Formation energy of crystals that contain tin: screening for a target value

Target: formation energy of -0.596 eV/atom, within 0.020 eV/atom, among 14 crystals that contain tin. Method PBE+D3(BJ), program GPAW, one candidate per run.

Values of mean nearest-neighbour distance for the candidates are known from earlier calculations and are given in the following table.

| candidate | structure | mean nearest-neighbour distance (Å) |
|---|---|---|
| ZrHfSn3Se5S5 | P3m1 | 2.625 |
| VSn2Se3S3 | P3m1 | 2.571 |
| NbSnSe2S2 | Pmm2 | 2.540 |
| GeSn4Se5S5 | P3m1 | 2.616 |
| Sn3Se4S2 | C2/m | 2.645 |
| CdSnO2 | I4mm | 2.172 |
| Sn4TeSe3S4 | P3m1 | 2.669 |
| GeSn4Se10 | P-3m1 | 2.698 |
| TiSn2Se6 | P-3m1 | 2.666 |
| SnSeS | P2_1/m | 2.629 |
| NbSn3Se4S4 | Pm | 2.527 |
| VSnSe2S2 | P-3m1 | 2.534 |
| ZrSnSe2S2 | Cm | 2.603 |
| SiSn4Se10 | P-3m1 | 2.678 |

Among crystals that contain tin, earlier results indicate that a larger mean nearest-neighbour distance mostly goes with a higher formation energy. The choice of candidates was guided by this.

Starting with ZrHfSn3Se5S5, a formation energy of -0.890 eV/atom is obtained. Since the result is too low, GeSn4Se10 follows, its mean nearest-neighbour distance being larger at 2.698 Å. It gives -0.321 eV/atom. A straight line through the last two results puts the target at a mean nearest-neighbour distance of about 2.663 Å. Of those left, TiSn2Se6 comes nearest (2.666 Å) and gives -0.589 eV/atom. This crystal is the one sought, and the search ends here.